The task is to find the share of Se replaced by S that gives Na6ZnSe4 (P6_3mc) a formation energy of -1.053 eV/atom, to within 0.002 eV/atom. The formation energy is calculated with PET-OMat-S in UPET 0.3.1. Only the settings 0, 25, 50, 87.5 and 100 % can be computed.

The first run, at 50 %, gives -1.039 eV/atom. This is too high. One run does not show which way to go, so a second run follows at 25 %. It gives -1.030 eV/atom. By a linear estimate, the target lies at about 89 %. The closest setting we can use is 87.5 %, which gives -1.052 eV/atom. This value is close enough to the target of -1.053 eV/atom. No further run is needed.